# Biaxial strain in the (0001) plane as a control on the volume per atom of GeTe (R3m)

The task was to find the biaxial strain in the (0001) plane that brought the volume per atom of GeTe (R3m) to 26.476 Å³, within 0.040 Å³. Calculations were done with PBEsol in GPAW. Only the settings -1.5, -0.75, 0, +0.75 and +1.5 % were accessible to the calculations.

The first run, at 0 %, gave 26.039 Å³. +1.5 % came next and gave 26.465 Å³. It was chosen because the value had been too low and stretching a crystal usually gives it more volume. It was within the tolerance, so the search stopped there.